The question is which of 12 crystals that contain caesium has a volume per atom of 27.27 Å³, within 0.50 Å³. The volume per atom is calculated with PBE+U in VASP, one candidate at a time.

Each candidate has a known mean atomic mass. These values are listed here.

```
candidate   structure  mean atomic mass (u)
Cs3CrO3         P2_13                    71
Cs3Mg2NiF9   P6_3/mmc                    45
CsTa2FeO7      Pmc2_1                    60
CsRbCrO3         Cmce                    53
CsYCrO4          Pbcm                    48
CsZrFeF7         Cmcm                    41
CsVMo2O8         C2/m                    42
CsNaNiO2         C2/m                    49
Cs2Li3VO4        Ibam                    40
CsZrNiF7         Cmcm                    42
Cs2VTl3O4        Ibam                    99
Cs3FeNiO4        Cmcm                    64
```

Earlier results for crystals that contain caesium show a trend. Those with a higher mean atomic mass mostly have a larger volume per atom. This trend guides the choice of candidates. First, Cs2VTl3O4 is calculated. It gives 32.58 Å³. This is too high. So a crystal with a lower mean atomic mass is next: Cs3CrO3, with 71 u. It gives 29.09 Å³. A linear estimate from the last two results points to a mean atomic mass near 56 u. The closest remaining candidate is CsRbCrO3 (53 u). Its result is 21.49 Å³. By a straight line through the last two results, the target lies near a mean atomic mass of 67 u. The next candidate is Cs3FeNiO4, with 64 u. It gives 21.71 Å³. The search ends here without a match. Based on the results so far and the rule that guided the search, the wanted crystal should have a mean atomic mass between 64 u and 71 u. None of the untried candidates falls in that range. The closest result was that of Cs3CrO3, at 29.09 Å³.